We asked at which share of N replaced by P the lattice parameter a of GeN2 (Pa-3) reaches 4.6700 Å, to within 0.0600 Å, and answered this with r2SCAN calculations in GPAW. Only the settings 0, 62.5, 87.5 and 100 % are accessible in these calculations.

The search begins at 100 %, with a result of 5.9681 Å.

Because the first run was made at an extreme setting and its value came out too high, the search can move in one direction only. With 87.5 %, the result is 5.8398 Å.

The last step helped but was not large enough. A run further on, at 62.5 %, gives 5.5235 Å.

Moving in the same direction, but further, to 0 %, gives 4.6771 Å.

With this, the target of 4.6700 Å is met within the tolerance, and the search is finished after four runs.